Which of 10 crystals that contain arsenic has a band gap of 1.469 eV, within 0.060 eV? The band gap is calculated for one candidate at a time, with LDA in CP2K. Before these calculations, the structures were relaxed with r2SCAN. Known values of the mean atomic mass for all candidates:

```
candidate     structure  mean atomic mass (u)
Ga7As5P2            R3m                    66
Cu2AgAsSe4        I-42m                    78
CsRbAl2As2O7       Imm2                    41
GaBSbAs            Pmm2                    69
AlGa2InAs3N          Cm                    65
In6As5P              Cm                    91
Al6As5N            P31m                    46
Ga6As5P              Cm                    69
CuAsS              Pnma                    57
Al6As5P              Cm                    47
```

Among crystals that contain arsenic, earlier results link mean atomic mass and band gap. A higher mean atomic mass mostly means a smaller band gap. We pick candidates on that basis. CuAsS is calculated first. Its band gap is 0.000 eV. Below the target. The next candidate, CsRbAl2As2O7, has a lower mean atomic mass of 41 u. It gives 3.588 eV. The last two results give a straight line. The target lies at a mean atomic mass of about 50 u. Of the candidates left, Al6As5P is closest (47 u). It gives 1.491 eV. This crystal fits. The search stops here.